Target: entropy at 298 K of BeRh (CsCl type) equal to 25.3 J/(K·mol of atoms) within 0.2 J/(K·mol of atoms), varying share of Be replaced by Al. Method PBEsol, code VASP. There are no runs outside 0, 33.3, 66.7 and 100 %, so intermediate settings cannot be checked.

First run, at 0 %: 22.0 J/(K·mol of atoms). Result of the first run is too low, and it was taken at the outermost setting. The search therefore continues on the only side left, with 66.7 %, giving 23.6 J/(K·mol of atoms).

Continuing in the same direction to 100 % gives 25.3 J/(K·mol of atoms). That is close enough to 25.3 J/(K·mol of atoms) to be within the tolerance, so no further runs are needed.